Matching a target maximum zone-centre phonon frequency without LO shift within a set of crystals that contain lithium

The question addressed is which of 10 crystals that contain lithium reaches a maximum zone-centre phonon frequency without LO shift of 787.63 cm⁻¹, within 20.00 cm⁻¹. The maximum zone-centre phonon frequency without LO shift is obtained candidate by candidate from SevenNet-0+D3(BJ) calculations in SevenNet 0.13.0. The candidates and their mean nearest-neighbour distance, as known from earlier calculations, are given in the table below.

```
candidate    structure  mean nearest-neighbour distance (Å)
BaLi2MgP2O8      P-3m1                                1.723
LiTaO3             R-3                                1.959
Li2V4O11          C2/m                                1.754
KLiTa2O6            R3                                2.025
LiTi2BiO6       P4/mmm                                2.076
LiTaO2        P6_3/mmc                                2.115
LiLa4GaO8         C2/m                                2.132
LiNbSb2O6         P4mm                                2.060
SrLi3AlTe4       P-43m                                2.749
KLiS2             P3m1                                2.528
```

Since earlier results for crystals that contain lithium show a lower maximum zone-centre phonon frequency without LO shift mostly where the mean nearest-neighbour distance is larger, the candidates are chosen with this in view.

Starting with SrLi3AlTe4, one obtains a maximum zone-centre phonon frequency without LO shift of 368.74 cm⁻¹. Since the result is too low, the search moves to a smaller mean nearest-neighbour distance. The candidate LiTaO2, whose mean nearest-neighbour distance is 2.115 Å, gives 784.13 cm⁻¹. This crystal therefore meets the target of 787.63 cm⁻¹, and the search concludes after two runs.